To find the thickness of a film with (100) faces that brings the mean nearest-neighbour distance of KCdSb (P4/nmm) to 3.080 Å (within 0.003 Å), I ran a series of PBEsol calculations in VASP. I can only run the calculations at 4.8, 9.6, 14.4 and 19.2 Å, so the answer has to come from one of those settings.

First I tried 4.8 Å. That gives 3.033 Å. A run at one limit of the range gave a value that is too low. The search can only move inward from there. Next comes 9.6 Å, with a result of 3.063 Å. The last step helped but wasn't enough, so I went further to 19.2 Å, which comes out at 3.092 Å. Because 9.6 Å and 19.2 Å enclose the target, I went to 14.4 Å, which lies between them. The result is 3.082 Å. Since this is within the tolerance, I ended the search here.